The task is to find which of 10 crystals that contain niobium has a bulk modulus of 237 GPa, within 8 GPa. We shall calculate the bulk modulus with r2SCAN in the unnamed code, taking one candidate after another. Before we begin, it helps to look at the volume per atom of each candidate, known from earlier calculations.

```
candidate,volume per atom (Å³)
NbN (WC type),10.9
NbMo2CN2 (P-6m2),10.4
NbN (wurtzite),13.1
Nb2C (CdI2 type),14.1
NbRh3 (Cu3Au type),14.4
Nb5Cr4W (P4/mmm),15.2
HfNb3C2N2 (P-6m2),11.2
Ta3NbC4 (I4/mmm),11.1
Nb3Al5 (P4/mmm),16.3
NbAl5 (P-3m1),16.6
```

Earlier results for crystals that contain niobium show that those with a larger volume per atom mostly have a lower bulk modulus. We use this to guide our choice. The search starts with NbAl5, for which we obtain 103 GPa. Too low. Following the rule of thumb, we move to a smaller volume per atom and try NbN (wurtzite) (13.1 Å³), which gives 239 GPa. This lies within the tolerance, so we have found our crystal after two runs.